**Matching a required surface energy among films that contain magnesium**

The search is for a crystal among 15 films that contain magnesium whose surface energy is 0.748 J/m², within 0.060 J/m². Candidates are calculated one at a time with PET-OMAD-S in UPET 0.3.1. For each candidate the mean nearest-neighbour distance is already known from earlier work of this kind and appears in the table that follows.

```
candidate	crystal structure	film	mean nearest-neighbour distance (Å)
MgAl(11-20)	R-3m	9.1 Å	2.86
LiMg2(10-10)	P-3m1	10.9 Å	3.04
MgAlGaO4(11-20)	R3m	7.9 Å	1.90
MgO(110)	zinc blende	9.6 Å	1.94
MgZn2O3(11-20)	P3m1	8.0 Å	1.92
Mg5ZnO6(100)	C2/m	19.0 Å	2.10
SrMgCuSb2(11-20)	P3m1	4.4 Å	2.70
CaMgTe2(11-20)	P3m1	9.5 Å	2.81
Mg2SiSnN4(100)	I-4	11.8 Å	1.87
MgHfN2(110)	I-42d	3.4 Å	1.95
MgAlAg2(110)	Heusler	4.6 Å	2.73
MgZn4Te5(11-20)	R3m	8.8 Å	2.61
MgS(110)	rock salt	9.2 Å	2.51
YMgGa(10-10)	P-62m	18.5 Å	2.85
LiMg2Ga(110)	Heusler	6.9 Å	2.84
```

Among films that contain magnesium, a larger mean nearest-neighbour distance has mostly gone together with a lower surface energy in earlier results, and the choice of candidates follows this trend.

The search starts with Mg2SiSnN4(100), which gives 2.896 J/m². The value exceeds the target, so the search moves to a larger mean nearest-neighbour distance, taking LiMg2(10-10) (3.04 Å). Its result is 0.602 J/m². A straight line through the last two results suggests a mean nearest-neighbour distance near 2.97 Å. MgAl(11-20), at 2.86 Å, is the nearest remaining candidate and yields 0.785 J/m². The result agrees with 0.748 J/m² within the tolerance, which identifies this crystal as the one sought.